The search covers 8 crystals of space group I4mm, looking for a volume per atom of 14.0 Å³ give or take 0.7 Å³. Each candidate is calculated in turn, with PBE in the unnamed plane-wave code. Below are the candidates and their already known mean atomic mass.

<table>
<tr><th>candidate</th><th>mean atomic mass (u)</th></tr>
<tr><td>LaGaNi2Si</td><td>70.8</td></tr>
<tr><td>LaAl3Cu</td><td>56.7</td></tr>
<tr><td>Zr3HfSi4S4</td><td>57.7</td></tr>
<tr><td>BaCaTiO4</td><td>41.3</td></tr>
<tr><td>TaVS5</td><td>56.0</td></tr>
<tr><td>TaVSe5</td><td>89.5</td></tr>
<tr><td>TaVO5</td><td>44.6</td></tr>
<tr><td>ZrTi3TaN5</td><td>48.6</td></tr>
</table>

Earlier results suggest a rule for crystals of space group I4mm. Those with a higher mean atomic mass mostly show a larger volume per atom, and the next candidate is picked accordingly. The first candidate is LaGaNi2Si, with a volume per atom of 17.3 Å³. Since the value is too high, Zr3HfSi4S4 is chosen for its lower mean atomic mass of 57.7 u. Its result is 17.1 Å³. Too high. The next candidate should have a lower mean atomic mass, so TaVS5 (56.0 u) is tried. It gives 31.9 Å³. The result for TaVS5 moved away from the target, against the rule of thumb. So mean atomic mass is not all that counts. The search continues. Since the value is too high, BaCaTiO4 is chosen for its lower mean atomic mass of 41.3 u. Its result is 14.2 Å³. This is the crystal that was looked for, so the search ends here.